## Selection of a crystal by transverse speed of sound from crystals that contain indium

We screen 11 crystals that contain indium for a transverse speed of sound of 2.106 km/s, within 0.070 km/s, calculating one candidate after another with MACE-MPA-0 in MACE.

The mean nearest-neighbour distance of each candidate is known from earlier calculations:

\begin{tabular}{lr}
\hline
candidate & mean nearest-neighbour distance (Å) \\
\hline
ZnIn2SnO6 (R3) & 2.0772 \\
AlGaInSb3 (Cm) & 2.7125 \\
Al3Ga2InP6 (P31m) & 2.3989 \\
GaInS3 (R32) & 2.4998 \\
Sc2AlIn2N5 (C2/m) & 2.1869 \\
Al2GaInSe6 (Cm) & 2.4602 \\
GaInSb2 (R3m) & 2.7338 \\
LuAl2InO6 (R3) & 1.9529 \\
La2ScInO6 (P2\_1/c) & 2.1776 \\
In2SbP (R-3m) & 2.8555 \\
InAu2Sb (Pmmn) & 2.8489 \\
\hline
\end{tabular}

Earlier results for crystals that contain indium show that those with a larger mean nearest-neighbour distance mostly have a lower transverse speed of sound, which guides the choice.

The first candidate is InAu2Sb, with a transverse speed of sound of 1.151 km/s.

The result is too low. Next is GaInS3, whose mean nearest-neighbour distance is smaller (2.4998 Å), giving 2.170 km/s.

This lies within tolerance, so this crystal is the one sought.